We are given 9 crystals that contain selenium. We look for one whose transverse speed of sound equals 3.6 km/s to within 0.1 km/s. Each candidate is calculated separately with PET-OMat-S in UPET 0.3.1.

The table lists the volume per atom of each candidate. These values come from earlier calculations.

```
candidate    structure  volume per atom (Å³)
CuAgHgGeSe4       Aem2                  25.9
Pb4Te2SeS         C2/m                  31.9
Pb8Te4SeS3        R-3m                  31.5
Zn4CdSe3S2         R3m                  23.4
MnCu3Se2S2        Cmm2                  21.2
Ge3SeS2          P-3m1                  21.0
ZnSe          P4_2/mnm                  24.9
Be4SeS3          P-43m                  15.2
MnCd4Te4Se         R3m                  34.1
```

We can use a trend found in earlier results for crystals that contain selenium. In these crystals, the transverse speed of sound is mostly lower where the volume per atom is larger. That guides our choice.

1. The first candidate is Pb4Te2SeS. Its transverse speed of sound comes out as 1.7 km/s.
2. That value is too low. A smaller volume per atom should help, so we try MnCu3Se2S2 (21.2 Å³). The result is 1.8 km/s.
3. The last result lies below the target. We pick Be4SeS3, since its volume per atom of 15.2 Å³ is smaller. Its result is 4.6 km/s.
4. That value is too high. A larger volume per atom should help, so we try Ge3SeS2 (21.0 Å³). The result is 2.7 km/s.

Step one is to fix the range. By the search rule and the results so far, the volume per atom of the wanted crystal lies between 15.2 Å³ and 21.0 Å³. Step two is to compare the untried candidates with this range. No candidate falls within it. The closest result stays with Ge3SeS2, at 2.7 km/s.